To find the share of S replaced by Se that brings the density of ZnS (zinc blende) to 4.628 g/cm³ (within 0.060 g/cm³), I ran a series of PET-MAD-S 1.6 calculations with UPET 0.3.1. You can't pick an arbitrary value here. Runs are possible only at 0, 25, 50, 75 and 100 %.

A first calculation at 25 % comes out at 4.452 g/cm³. This falls short of the target. To find out which way to move, the next run is at 50 %, and it comes out at 4.749 g/cm³. Neither 25 % nor 50 % is within the tolerance, although the target of 4.628 g/cm³ sits between their results and no setting lies between them. The closest result belongs to 50 %: 4.749 g/cm³. A linear estimate places the target at about 40 %.